I wanted to find the share of Sb replaced by As at which AlGa2In2Sb5 (Cm) has a lattice parameter a of 14.28 Å (tolerance 0.05 Å), so I ran VASP with PBE at several settings. I can't choose the setting freely. The runs can be done at 0, 40, 60, 80 and 100 % and at no other values.

My first run, at 40 %, gave 14.54 Å. The value was above the target. Since a single run doesn't show the direction, I made a second one at 80 %, which gave 14.11 Å. Following a straight line through the last two results, I expected the target near 64 %. So I tried 60 %, the nearest setting, and got 14.31 Å. That falls within the tolerance, so I did not need further runs. It took three runs in all.